The aim of this part was to find the biaxial strain in the (001) plane at which the maximum atomic spin moment of Co3RhRu4 (Pmm2) reached 1.15 μB, within 0.01 μB. To answer this, calculations were run with PBEsol in VASP 6.6.1. We were able to run the calculations at -2, -1, 0, +1 and +2 % and at no other settings.

The first run, at -1 %, gave 0.93 μB.

The value was below the target. Since one run could not show the direction, a second run was made at +1 %, which gave 1.07 μB.

A linear estimate from the last two runs put the target at about +2.1 %. The closest setting available was +2 %, and the run there gave 1.15 μB.

This was within the tolerance of the target, so the search ended.